Problem: among 14 crystals of space group Cm, find one with a minimum direct gap within 0.10 eV of 1.25 eV. Method: LDA, in GPAW, calculating one candidate after another. The structures were not relaxed with the same method: that step was done earlier with r2SCAN.

To guide the search, we use the mean atomic mass of each candidate, which is already available:

| candidate | mean atomic mass (u) |
|---|---|
| Sc3AlIn3N7 | 43 |
| Si4Ge5Sn | 59 |
| Mg2Zn5CdO8 | 38 |
| GaAl3N4 | 26 |
| Ga6SbAs2P3 | 65 |
| Al3GaSe6 | 62 |
| HfCu2HgSeS3 | 85 |
| Ge5Te4S | 91 |
| Ge2Bi2Te5 | 133 |
| Al5GaSb6 | 78 |
| Mg2TiSiO6 | 22 |
| Sn4Se5S3 | 80 |
| B2AsP | 32 |
| Si7Ge | 34 |

For crystals of space group Cm, earlier results suggest that the minimum direct gap tends to be smaller when the mean atomic mass is higher. We let this guide the search.

Our first choice is Al3GaSe6, which gives 0.91 eV. Too low. We therefore choose Sc3AlIn3N7, whose mean atomic mass is lower (43 u), and find 1.26 eV. Since this crystal meets the target, the search is finished after two runs.